Which of 8 films that contain carbon has an electron affinity of 4.70 eV, to within 0.04 eV? We calculate the electron affinity for one candidate at a time, using PBE in VASP 6.6.1. Earlier calculations give the band gap of each candidate, as listed in the table below.

| candidate | crystal structure | film | band gap (eV) |
|---|---|---|---|
| Si3GeC2(100) | Imm2 | 6.5 Å | 0.364 |
| In2CS(11-20) | R3m | 3.8 Å | 1.013 |
| MgC2(001) | I4/mmm | 11.3 Å | 2.410 |
| GeSn2C(11-20) | R3m | 4.0 Å | 0.497 |
| Si2SeC2O7(010) | – | 8 Å, Se at the surface | 2.341 |
| Ag2CO3(001) | P2_1/m | 15.0 Å | 0.795 |
| Si3Ge2C(100) | Imm2 | 3.6 Å | 0.818 |
| LiC(100) | Immm | 10.9 Å | 3.229 |

Earlier results for films that contain carbon show that band gap and electron affinity mostly move in opposite directions, so that a larger band gap tends to go with a smaller value of electron affinity. We use this to guide the choice among the candidates.

The first candidate is Si2SeC2O7(010), and its electron affinity comes out as 3.63 eV.

Since the result is too low, we choose Si3Ge2C(100), whose band gap of 0.818 eV is smaller. The calculation gives 4.17 eV.

The value lies below the target, so the next candidate should have a smaller band gap. We take Si3GeC2(100), with 0.364 eV, and obtain 4.71 eV.

This crystal is therefore the one we were looking for.